We look for the pressure that gives Bi2AsSeCl (I-4m2) a mean nearest-neighbour distance of 3.007 Å, within 0.002 Å, using PET-OMat-S calculations in UPET. For this exercise, the available settings are limited to 0, 0.5, 1 and 2 GPa.

A first calculation at 0 GPa yields 3.024 Å. So far the result is too high, and it is known that pressure usually brings the atoms closer together. The search therefore continues with 0.5 GPa and obtains 3.015 Å. Drawing a straight line through the last two results gives an estimate of about 0.94 GPa. We run at 1 GPa, the nearest available setting, and get 3.007 Å. This result lies within the tolerance, and the search ends here.